For ZrHfTi2O8 (Pmm2), the strain along [001] under uniaxial stress giving a band gap of 2.16 eV, within 0.01 eV, is located through AM05 calculations in VASP. Structural relaxation was done separately, with PBEsol, before these runs. Only the following settings are available for runs: 0, +1.2, +2.4 and +3.6 %.

A first calculation at 0 % yields 2.01 eV. The opening run at the end of the available range fell short of the target. With one side excluded, +2.4 % is tried next. It gives 2.11 eV. From a straight line through the last two points, the target lies near +3.6 %. At +3.6 %, the nearest setting, the result is 2.16 eV. With this result inside the tolerance, the search ends. It took three runs.